The density of 14 crystals with the zinc-blende structure is calculated one by one with PBE (VASP) until one reaches 1.739 g/cm³ within 0.400 g/cm³.

Listed below: candidates and mean atomic mass (known beforehand).

| candidate | mean atomic mass (u) |
|---|---|
| TaH | 90.98 |
| TaSb | 151.35 |
| MnS | 43.50 |
| NiSb | 90.23 |
| NaCl | 29.22 |
| KI | 83.00 |
| TiBr | 63.89 |
| LuSc | 109.96 |
| SnTe | 123.16 |
| FeSi | 41.97 |
| AuAs | 135.95 |
| SbAs | 98.34 |
| CsW | 158.38 |
| SeS | 55.52 |

Among crystals with the zinc-blende structure, those with a higher mean atomic mass have mostly had a higher density in earlier results, so the search uses mean atomic mass as a guide.

Began with FeSi, which gives 4.021 g/cm³.

Above target. The next candidate, NaCl, has a lower mean atomic mass of 29.22 u and returns 1.587 g/cm³.

This is the crystal sought. Search closed.